How the pressure sets the lattice parameter a of Si (diamond)

Here we want to know what pressure brings the lattice parameter a of Si (diamond) to 5.3963 Å, within a tolerance of 0.0030 Å. Each step is a calculation with Stillinger-Weber using LAMMPS. In this tutorial, the only settings we can run are 0, 1, 2 and 3 GPa.

At 1 GPa, the first run comes out at 5.4134 Å.

So far the value is too high. Since pressure usually shortens the lattice parameters, the next setting should lie on the side this points to, so we try 3 GPa. It gives 5.3798 Å.

A straight line through the last two runs reaches the target at about 2.0 GPa. The nearest available setting is 2 GPa, which gives 5.3963 Å.

Since this lies within the tolerance, no further runs are needed.

For reference, here are all the runs from this walkthrough, listed in the order they were carried out.

```
pressure (GPa),a (Å)
1,5.4134
3,5.3798
2,5.3963
```